Electron affinity of single layers that contain sulfur and selection of a candidate

For 10 single layers that contain sulfur, the task is to find one whose electron affinity equals 5.677 eV within 0.060 eV, by calculating the electron affinity of single candidates in VASP with optB86b-vdW. Prior to these calculations, the structures had been relaxed using PBE+D3(BJ).

The band gap of each candidate is known from earlier calculations and is listed below.

| candidate | band gap (eV) |
|---|---|
| MgAu2SiS4 | 1.850 |
| Hf2TiS6 | 0.546 |
| HfS3 | 1.045 |
| GaS | 2.529 |
| PtSnS4 | 1.195 |
| ZrS2 | 1.084 |
| WMoS4 | 1.798 |
| InS | 1.873 |
| ZrHf2S6 | 1.149 |
| MoS2 | 1.790 |

The choice of candidates is guided by earlier results for single layers that contain sulfur, in which a larger band gap mostly goes with a smaller electron affinity. The search begins with MoS2, giving 4.290 eV. Being below the target, the result points to a smaller band gap. For Hf2TiS6 (band gap 0.546 eV), the calculation gave 5.717 eV. A suitable crystal has been found in Hf2TiS6, with 5.717 eV, after two runs in total.